**Finding the biaxial strain in the (0001) plane that gives InAlSb2 (P3m1) a chosen strain normal to the plane**

The task is to find the biaxial strain in the (0001) plane at which InAlSb2 (P3m1) has a strain normal to the plane of -0.484 %, give or take 0.050 %. We use PBEsol in VASP 6.6.1 and try one setting after another. Only -1, -0.5, +0.5 and +1 % are available as settings for the runs, and any answer must be chosen from among them.

The first run is made at +0.5 % and gives a value of -0.255 %. Because the current value is too high, we need to push it the other way. Here a basic physical fact helps: a crystal that is stretched in a plane usually gets thinner across it. Following it, we choose +1 % and obtain -0.505 %. The result lies within the tolerance, which means the search is finished. Reaching -0.484 % took two runs. Interpolating between the calculated points, we estimate that the value would be exactly -0.484 % at roughly +0.958 %.